For MnAu (CsCl type), the biaxial strain in the (111) plane required to bring the volume per atom to 15.8 Å³, within 0.1 Å³, was established by a series of PBE calculations with GPAW. The search is limited to the values -3, -1.5, 0, +1.5 and +3 %, at which calculations can be performed.

A first run at +1.5 % gave 16.8 Å³. The value obtained so far was too high. Since stretching a crystal usually gives it more volume, the search moved to -1.5 %, which gave 16.1 Å³.

A straight line through the last two runs reaches the target at about -2.8 %. The nearest available setting, -3 %, gave 15.8 Å³. This is within the tolerance, and the search was therefore ended.